## Finding the right pressure for a target mean nearest-neighbour distance in NiSi2 (fluorite)

My question here is simple: what pressure brings the mean nearest-neighbour distance of NiSi2 (fluorite) to 2.3321 Å, give or take 0.0020 Å? To find out, I ran PW91 calculations in GPAW. Only the following settings could be computed: 0, 3, 6 and 9 GPa.

I started at 0 GPa and got 2.3619 Å. So far the value was too high. It is well established that pressure usually brings the atoms closer together, so the next setting to try was 6 GPa, and it gave 2.3323 Å. That is close enough to the target of 2.3321 Å, so the search ends after two runs.